A screen of crystals that contain selenium by longitudinal speed of sound

We looked among 17 crystals that contain selenium for one whose longitudinal speed of sound came to 3.397 km/s, within 0.090 km/s, calculating one candidate after another with SevenNet-l3i5 in SevenNet. Earlier calculations had already given the volume per atom of each candidate, as listed below.

\begin{tabular}{lrr}
\hline
candidate & structure & volume per atom (Å³) \\
\hline
AlInSe3 & R32 & 23.9 \\
Mg2ZnCdSe4 & P4/mmm & 21.4 \\
ZnCu2GeTe3Se & P1 & 26.5 \\
Sc4SeS2O3 & C2 & 16.5 \\
Na4Mg2SeS3 & P1 & 26.1 \\
ZnCd4HgTe3Se3 & Cm & 32.1 \\
Mn2Cd2Te3Se & P3m1 & 25.4 \\
Hg2SeS & P3m1 & 29.0 \\
Hg6Se5S & R3 & 30.2 \\
HfSn3Se2S6 & C2 & 25.1 \\
MgCd3Se2S2 & R3m & 27.2 \\
Cd4TeSeS2 & P3m1 & 29.5 \\
Al2CuSe4 & spinel & 21.0 \\
ZnHg4Te4Se & I-4 & 34.1 \\
MnBe3Se4 & P-43m & 19.7 \\
GePb5Se2S4 & C2/m & 26.9 \\
Na6Se2ClO8F & Fm-3m & 16.1 \\
\hline
\end{tabular}

The choice of candidates drew on a pattern seen earlier in crystals that contain selenium: where the volume per atom was larger, the longitudinal speed of sound was mostly lower.

1. Al2CuSe4 was calculated first. Its longitudinal speed of sound came to 4.475 km/s.
2. With the result too high, the next pick was GePb5Se2S4, whose volume per atom was larger at 26.9 Å³. It gave 3.444 km/s.

With that result, the search had found its crystal after two runs.